We want to find the strain along [1-100] under uniaxial stress at which GaIn3Te2Se2 (P3m1) has a volume per atom of 30.296 Å³, with a tolerance of 0.010 Å³. To do this, we run LDA calculations in SIESTA at several settings. Keep in mind that the search is limited to the settings -0.5, 0, +0.5 and +1 %, because runs can only be carried out at these.

We begin at 0 % and obtain 30.361 Å³.

The result so far is too high. Since stretching a crystal usually gives it more volume, the next setting should lie on the side that corrects this, so we ran -0.5 %, which gave 30.289 Å³.

The value is within the tolerance, which completes the search after two runs.